# Searching among crystals of space group Amm2 for a target Debye temperature

Among 15 crystals of space group Amm2, a crystal is sought with a Debye temperature of 389 K, within a tolerance of 10 K. The Debye temperature of each candidate is calculated in turn with PET-OMat-S, using UPET. The volume per atom of each candidate is known from earlier calculations and is listed below.

\begin{tabular}{lr}
\hline
candidate & volume per atom (Å³) \\
\hline
Zn3GaNi3Pb & 14.6 \\
Ni2CuAu3Sn2 & 17.2 \\
TaW2CN2 & 10.7 \\
Pd4Pt2Ge3 & 15.7 \\
SrTiZnNi2 & 18.8 \\
Fe6CoPt & 12.4 \\
ZrV2W3Si3 & 15.2 \\
Ga2In2SbP3 & 25.8 \\
MnFeNi9Pt & 11.5 \\
TaNb5C6 & 11.7 \\
ZrSiGe2 & 21.0 \\
GaIn3BiAs3 & 30.7 \\
TaVFe2O8 & 13.0 \\
GaB3Sb4 & 21.1 \\
Ti3Mn3InP & 14.1 \\
\hline
\end{tabular}

Previous results for crystals of space group Amm2 indicate that the Debye temperature is mostly lower where the volume per atom is larger. This relation informs the selection. For MnFeNi9Pt, the first candidate, the calculation yields 434 K. Being too high, this value points to a crystal with a larger volume per atom. Ti3Mn3InP, with 14.1 Å³, is calculated next and gives 392 K. Accordingly, this is the crystal that was looked for, and no further candidates need be examined.